# A search over the share of Al replaced by Ga for a target lattice parameter a in AlCdBiTe (R3m)

Here I looked for the share of Al replaced by Ga that gives AlCdBiTe (R3m) a lattice parameter a of 7.944 Å, allowing a deviation of 0.002 Å. All runs used SevenNet-l3i5 in SevenNet. One thing to be aware of is that the setting cannot be varied freely. Runs are possible at 0, 33.3, 66.7 and 100 % and at no other values.

At 66.7 %, the starting point, the result is 7.955 Å.

Too high so far. To see which way the value moves, a second run was made at 0 %, with the result 7.934 Å.

If the value changed linearly, the target would be reached near 32 %. So the next run is at 33.3 %, the nearest setting available, giving 7.944 Å.

That is within the tolerance, so the search stops here.

For reference, here is every run in the order it was done.

\begin{tabular}{lr}
\hline
share replaced (\%) & a (Å) \\
\hline
66.7 & 7.955 \\
0 & 7.934 \\
33.3 & 7.944 \\
\hline
\end{tabular}